Using VASP 6.6.1 and PBE+D3(BJ), we search for the biaxial strain in the (100) plane at which PtSnS4 (C2/m) reaches a volume per atom of 20.59 Å³ within 0.02 Å³. Calculations are available only at the following settings: -2, -1, 0, +1 and +2 %.

We begin at 0 % and obtain 20.44 Å³.

The value so far is too low. Because stretching a crystal usually gives it more volume, the next setting should lie on the side this indicates, so we try +2 %. It gives 20.64 Å³.

The target lies between the results at 0 % and +2 %, so we try +1 %, which lies between them. It gives 20.55 Å³.

Here the search ends without success. The results for +1 % and +2 %, two neighbouring settings, bracket the target of 20.59 Å³, and neither is close enough. We report +1 % as the closest, with 20.55 Å³. A straight line between the two would reach the target at about +1.4 %.